Finding the thickness of a film with (11-20) faces for a set ionisation energy in AlP (wurtzite)

This entry finds the thickness of a film with (11-20) faces at which the ionisation energy of AlP (wurtzite) reaches 5.87 eV, within 0.01 eV. Calculations with PBEsol+D3(BJ) in GPAW supply each value. A separate method, PBE, supplies the relaxed crystal structures used here. Only the settings 3.9, 7.8, 11.7 and 15.5 Å are available for this search.

A first run at 3.9 Å returns 6.00 eV. The first result, from a setting at the end of the range, lies above the target. The remaining settings all lie on one side, and the search picks 11.7 Å from them. This run returns 5.77 eV. The runs at 3.9 Å and 11.7 Å enclose the target. A run at 7.8 Å, between them, gives 5.88 eV. This lies within the tolerance, so the search stops here.